The aim is to find the shear strain between [100] and [010] at which HfO2 (P2_1/c) has a mean nearest-neighbour distance of 2.0624 Å, within 0.0007 Å. Each run is a PBEsol calculation in SIESTA. Only 0, +1.5, +3 and +4.5 % are possible as settings for the runs.

The first run, at 0 %, gives 2.0662 Å. An end setting was tried first, and the value it gave lies above the target. The remaining candidates are therefore all on one side. +1.5 % is next and yields 2.0645 Å. Drawing a straight line through the last two results puts the target near +3.4 %. The next run is at +3 %, the nearest setting available, and gives 2.0612 Å. The target of 2.0624 Å falls between two neighbouring settings, +1.5 % and +3 %. Neither result is close enough. The closer of the two is +3 %, which gives 2.0612 Å. Drawing a straight line between the results, the target corresponds to about +2.5 %.